Objective: the strain along [110] under uniaxial stress at which NiPt2Ru (P4/mmm) has a density of 16.973 g/cm³, to within 0.010 g/cm³. Method: PBEsol as implemented in VASP. Calculations are available only at the following settings: -3.6, -2.4, -1.2 and 0 %.

An initial run at 0 % gives 16.884 g/cm³. It is known that stretching a crystal usually lowers its density. As the value so far is too low, the search moves to -1.2 %, which gives 16.979 g/cm³.

As this is within tolerance of the target value, no further runs are needed. The interpolated setting for exactly 16.973 g/cm³ is about -1.12 %.